Calculations (PBEsol, GPAW) are used to find at which strain along [111] under uniaxial stress the volume per atom of ZnAl2O4 (spinel) equals 9.576 Å³, to within 0.006 Å³. No settings other than 0, +0.75, +1.5 and +2.25 % can be run.

Starting at +2.25 %, a value of 9.656 Å³ is found.

Result so far: too high. It is known that stretching a crystal usually gives it more volume. Accordingly, +1.5 % was run next and gave 9.614 Å³.

The last two runs, joined by a straight line, put the target near +0.82 %. At +0.75 %, the nearest available setting, 9.574 Å³ is obtained.

This meets the target of 9.576 Å³ within the tolerance. No further runs were made.